Calculations with r2SCAN in VASP are used to find at which strain along [001] under uniaxial stress the volume per atom of Cu5Pt (Cmmm) comes to 12.190 Å³, within 0.004 Å³. Runs could be performed at -2, -1, 0, +1 and +2 % and at no other settings.

The first run, at 0 %, gives 12.199 Å³. Here the value was too high, and stretching a crystal usually gives it more volume. The next setting chosen on that basis was -2 %, giving 12.161 Å³. Since the results at -2 % and 0 % bracket the target, -1 %, which lies between them, comes next and gives 12.177 Å³. Although the results for -1 % and 0 % enclose the target of 12.190 Å³, neither lies within the tolerance, and no setting between them is available. The nearer one, 0 %, gives 12.199 Å³. Interpolating linearly suggests a setting of about -0.4 %.